## Crystals of the Cu3Au type and their longitudinal speeds of sound: finding a match

The goal is a longitudinal speed of sound of 6.21 km/s, with a tolerance of 0.10 km/s, among 9 crystals of the Cu3Au type. We work through them one by one with PBEsol calculations in VASP.

Each candidate's volume per atom is already known from earlier calculations, and the table shows them.

\begin{tabular}{lr}
\hline
candidate & volume per atom (Å³) \\
\hline
AlNi3 & 10.89 \\
ZnAg3 & 15.99 \\
AlPt3 & 14.52 \\
AlPd3 & 14.25 \\
AuPt3 & 15.47 \\
Li3Hg & 17.07 \\
CuRh3 & 13.11 \\
Ni3Pt & 11.66 \\
RhRu3 & 13.38 \\
\hline
\end{tabular}

So for crystals of the Cu3Au type, the earlier results suggest a rule: when the volume per atom is larger, the longitudinal speed of sound is mostly lower. We use that to pick candidates.

1. For the first run we take AlPt3 and get 4.78 km/s.
2. The value is below the target, so we move to Ni3Pt, with its smaller volume per atom of 11.66 Å³. It gives 5.31 km/s.
3. Too low. We go to a smaller volume per atom and take AlNi3, whose volume per atom is 10.89 Å³. That gives 6.50 km/s.

We've now done three runs, and it's worth stepping back. The pattern in the results, together with the search rule, points to a volume per atom between 10.89 Å³ and 11.66 Å³. When we check the candidates we haven't run yet, none of them has a value there. So we stop here without a match, and the closest result remains 6.50 km/s for AlNi3.